For AlB2SbP2 (P3m1), we vary the share of P replaced by As and calculate the Debye temperature with HSE06 in the unnamed code until it meets 535 K, within 5 K. For this question, the workflow performs runs at 0, 25, 50, 75 and 100 % and at no intermediate setting.

The first run, at 25 %, gives 565 K. This is too high, and one run does not show which way to move, so the second run goes to 0 %. It gives 595 K. The last two runs, joined by a straight line, point to roughly 50 %. At 50 %, the nearest available setting, the result is 535 K. The target of 535 K is met within the tolerance, so no further run is needed.